Using VASP and PBEsol, we search for the biaxial strain in the (001) plane at which PtP2 (Pa-3) reaches a density of 9.020 g/cm³ within 0.030 g/cm³. Calculations are available only at the following settings: -1.5, 0, +1.5 and +3 %.

A first calculation at 0 % returns 9.248 g/cm³. The value so far is too high. Because stretching a crystal usually lowers its density, the next setting should lie on the side this indicates, so we try +3 %. It gives 8.805 g/cm³. Next, a straight line through the two latest points suggests about +1.5 %. The nearest available choice, +1.5 %, yields 9.024 g/cm³. We have reached the target of 9.020 g/cm³ within the tolerance, so we stop.